To find which of 10 films that contain fluorine reaches an ionisation energy of 4.4 eV (within 0.2 eV), I ran PBEsol in GPAW 26.7.0 on one candidate after another. Earlier calculations give the band gap of each candidate, listed in the table below.

| candidate | crystal structure | film | band gap (eV) |
|---|---|---|---|
| NaBF4(001) | Cmcm | 10.3 Å | 7.713 |
| Ba2HF3(11-20) | R3m | 4.4 Å | 3.515 |
| CsRbNiF6(110) | F-43m | 12.3 Å | 1.496 |
| NaZnF3(001) | Pnma | 5.4 Å | 3.882 |
| ScOF(010) | P2_1/c | 5.1 Å | 2.634 |
| CaHfO2F2(11-20) | R3m | 7.4 Å | 4.204 |
| CsF(110) | rock salt | 12.8 Å | 4.432 |
| SrPbF4(11-20) | R-3m | 4.1 Å | 5.131 |
| KAsF6(11-20) | R-3 | 3.7 Å | 5.599 |
| KGaF4(100) | I-4m2 | 7.4 Å | 4.985 |

For films that contain fluorine, earlier results show that those with a larger band gap mostly have a higher ionisation energy, so I used that to guide the choice. First I calculated CaHfO2F2(11-20) and got 5.7 eV. With the value too high, the next candidate is Ba2HF3(11-20), with a smaller band gap (3.515 eV). It yields 4.3 eV. That matches 4.4 eV, so this is the crystal I was after, found in two runs.